To pin down the biaxial strain in the (001) plane at which MgW (Cmmm) had a Fermi velocity of 5.164 ×10⁵ m/s, within 0.020 ×10⁵ m/s, a series of SCAN runs was made in VASP. Only a fixed set of settings was available for the simulations: -1.5, -0.75, 0, +0.75 and +1.5 %.

At 0 %, the starting point, the result was 5.353 ×10⁵ m/s.

Too high, and with only one point the direction was unknown. A second run at −0.75 % gave 5.469 ×10⁵ m/s.

Fitting a straight line to the last two runs gave an estimate of about +1.22 %. The closest available setting was +1.5 %, and it yielded 5.164 ×10⁵ m/s.

This matched 5.164 ×10⁵ m/s closely enough, and the search was complete.